## Which of the sheets that contain zirconium meets an ionisation energy target

Of 11 sheets that contain zirconium, which reaches an ionisation energy of 7.2 eV (tolerance 0.1 eV)? Each candidate is calculated in turn with PBE0@PBE in GPAW. Before these calculations, each structure was relaxed with PBE+D3(BJ).

Candidates and their band gap from prior calculations:

| candidate | form | band gap (eV) |
|---|---|---|
| ZrHfSe4 | single layer | 1.832 |
| ZrS2 | 2 layers | 2.647 |
| ZrHfSeS3 | single layer | 2.394 |
| Zr2Se3S | 2 layers | 1.855 |
| ZrHf2Se6 | 2 layers | 1.814 |
| ZrHf3Se4S4 | single layer | 2.211 |
| ZrHfSe2S2 | single layer | 2.105 |
| ZrHf2S6 | single layer | 2.731 |
| ZrHf2Se4S2 | single layer | 2.037 |
| Zr3Se2S4 | 2 layers | 2.159 |
| Zr2HfSe6 | 2 layers | 1.772 |

Guide for the search: in sheets that contain zirconium, earlier results pair a larger band gap mostly with a higher ionisation energy.

First run on ZrHf3Se4S4: 6.5 eV.

A larger band gap should raise the result. Candidate ZrHf2S6 (2.731 eV) gives 7.2 eV.

The target was 7.2 eV, and this crystal meets it. Search stopped after two runs.